### Search among crystals of space group Pnnm for a given maximum zone-centre phonon frequency without LO shift

The question is which of 9 crystals of space group Pnnm reaches a maximum zone-centre phonon frequency without LO shift of 502.1 cm⁻¹, with a tolerance of 8.0 cm⁻¹. Candidates are calculated individually with PBEsol in GPAW.

Earlier calculations give the bulk modulus for every candidate, as shown in the following table.

\begin{tabular}{lr}
\hline
candidate & bulk modulus (GPa) \\
\hline
RuP2 & 207 \\
OsAs2 & 185 \\
LiAuS2 & 43 \\
RuAs2 & 169 \\
OsSe2 & 162 \\
RuSe2 & 150 \\
FeSe2 & 139 \\
FeP2 & 200 \\
InSe & 33 \\
\hline
\end{tabular}

Earlier results for crystals of space group Pnnm show that those with a higher bulk modulus mostly have a higher maximum zone-centre phonon frequency without LO shift. This guides the choice of the next candidate.

The first calculation, for RuSe2, yields a maximum zone-centre phonon frequency without LO shift of 288.7 cm⁻¹. Since the value is below the target, a crystal with a higher bulk modulus is chosen next. This is RuP2 (207 GPa), which gives 508.9 cm⁻¹. This crystal meets the target, which ends the search.